To find out which pressure brought the volume per atom of Zr3TiS8 (Amm2) to 20.02 Å³ (within 0.04 Å³), I did a series of calculations in SIESTA with optB88-vdW. I was limited to runs at 0, 1.5, 3 and 4.5 GPa, so no intermediate settings were tried.

My first run was at 0 GPa. It gave 20.32 Å³. The result so far was too high, and pressure lowers the volume per atom. That pointed to 1.5 GPa as the next setting, which gave 20.00 Å³. That was within the tolerance of the target, so the search stopped there. Between the runs, an interpolation put the exact value of 20.02 Å³ at around 1.41 GPa.